Our goal is a density of 5.917 g/cm³, within 0.090 g/cm³, among 8 crystals of space group I-4m2 that contain oxygen. We compute the density of one candidate after another with PET-OMat-S in UPET. We already know the mean atomic mass of every candidate, as the table shows.

| candidate | mean atomic mass (u) |
|---|---|
| Mg4CdO5 | 28.96 |
| CdCo2O3 | 46.38 |
| LiLaNb2O7 | 40.33 |
| ScTaO4 | 48.32 |
| LiLaTa2O7 | 56.34 |
| LiLaV2O7 | 32.70 |
| VSbO4 | 39.45 |
| HfGeO4 | 52.52 |

The choice follows a trend seen in earlier results for crystals of space group I-4m2 that contain oxygen. Those with a higher mean atomic mass mostly have a higher density.

We begin the search with CdCo2O3 and obtain 5.626 g/cm³. Too low. A higher mean atomic mass should help, so we try ScTaO4 (48.32 u) and get 5.944 g/cm³. This is the crystal we are looking for, so the search stops here.